For NbMoN2 (P6_3/mmc), the question is which biaxial strain in the (0001) plane brings the mean nearest-neighbour distance to 2.1815 Å, within 0.0030 Å. This is answered by calculations with PET-OMAD-S in UPET 0.3.1. Runs are limited to -3, -1.5, 0, +1.5 and +3 %, and no intermediate settings are available.

The initial calculation at 0 % yields 2.1615 Å. So far the value is too low. It is known that stretching a crystal usually moves its atoms apart. The search therefore moves to +3 %, which gives 2.1866 Å. With the target between the values at 0 % and +3 %, the next setting is +1.5 %, lying between them. The result is 2.1737 Å. None of the available settings gives a result within the tolerance of the target value. The target, 2.1815 Å, lies between the results for +1.5 % and +3 %, which are adjacent settings. The closest result is 2.1866 Å, for +3 %, and a straight line between the two results meets the target at about +2.4 %.